Finding the strain along [110] under uniaxial stress that gives ZrSO (P4/nmm) a set volume per atom

MACE-MPA-0 calculations in MACE are used to find the strain along [110] under uniaxial stress at which ZrSO (P4/nmm) has a volume per atom of 14.050 Å³, to within 0.010 Å³. The available settings are 0, +1, +2 and +3 %, and no runs can be made at other values.

First run at 0 %: 13.927 Å³.

Current value: too low. It is known that stretching a crystal usually gives it more volume. This points to +1 % as the next setting, and it gives 13.990 Å³.

Drawing a straight line through the last two results gives about +2.0 %. +2 % is the nearest setting and yields 14.054 Å³.

This meets the target within the tolerance, and no further runs are needed.